## Selecting among crystals that contain antimony by density

The aim here is to find which of 15 crystals that contain antimony has a density of 6.32 g/cm³ within 0.20 g/cm³, calculating the density with r2SCAN in VASP for one candidate at a time. The following table gives the known mean atomic mass of each candidate.

```
candidate     structure  mean atomic mass (u)
GaSbN2             R-3m                    55
SrZrNi2Sb2          R3m                    90
Ga2In2Sb3As        Pmm2                   101
In2Sb2Te3Se3       Imm2                   109
Ga3SbP2            Imm2                    65
Al3SbP2            Imm2                    44
Ti3Sb          P6_3/mmc                    66
KNa2Sb          Heusler                    52
Ca6SbAsN2         Fm-3m                    47
Al5InSbAs3P2         Cm                    55
Nb2VSbO10            Pm                    37
In3SbP2            Imm2                    88
Ga3InSb2P2          R3m                    79
Lu3ScSb4          Pm-3m                   132
AlSbAs2          Pmn2_1                    75
```

Since earlier results for crystals that contain antimony mostly pair a higher mean atomic mass with a higher density, candidates were chosen with this in mind. For Ca6SbAsN2, the first candidate, the calculated density is 3.47 g/cm³. The value is too low, which points to a crystal with a higher mean atomic mass, and Ga2In2Sb3As, whose mean atomic mass is 101 u, yields 5.54 g/cm³. Drawing a straight line through the last two points gives a mean atomic mass of roughly 121 u for the target, and the nearest remaining candidate, Lu3ScSb4 (132 u), yields 8.00 g/cm³. A straight line through the last two results puts the target at a mean atomic mass of about 111 u. Of the candidates left, In2Sb2Te3Se3 comes nearest, at 109 u, and it gives 6.37 g/cm³. This is the crystal that was sought, and the search ends here.